### Identifying a crystal with a specified formation energy among crystals of four elements

Among 10 crystals of four elements, one with a formation energy of -2.78 eV/atom within 0.10 eV/atom is sought. Each candidate is calculated separately using r2SCAN in the unnamed plane-wave code. For each candidate, the mean nearest-neighbour distance is already known from earlier calculations and is shown in the table.

| candidate | structure | mean nearest-neighbour distance (Å) |
|---|---|---|
| Y3BiSe2O4 | Amm2 | 2.4314 |
| ZrHfTiN3 | C2/m | 2.1950 |
| LuYGa2O6 | Imm2 | 2.0076 |
| Ti4Pt3RuSi8 | Pm | 2.4552 |
| AlIn2AsP2 | P3m1 | 2.4794 |
| Sr2ZnWO6 | I4/m | 2.0692 |
| BaAl2AuGe | I4mm | 2.7581 |
| Ta4GaTe4Se4 | F-43m | 2.5585 |
| Cs2AuSbBr6 | P4/mmm | 2.9758 |
| Ca2ScTaO6 | Fm-3m | 2.1431 |

For crystals of four elements, earlier results indicate that the formation energy is mostly higher when the mean nearest-neighbour distance is larger. This rule guided the next choice.

Starting with ZrHfTiN3, the calculated formation energy is -1.89 eV/atom.

Since the value is too high, the next candidate should have a smaller mean nearest-neighbour distance. LuYGa2O6 (2.0076 Å) is chosen and gives -2.92 eV/atom.

A straight line through the last two results puts the target at a mean nearest-neighbour distance of about 2.0331 Å. Of the crystals left, Sr2ZnWO6 comes nearest, at 2.0692 Å, and gives -2.71 eV/atom.

The search ends here, as this crystal fits the target. In total, three runs were made.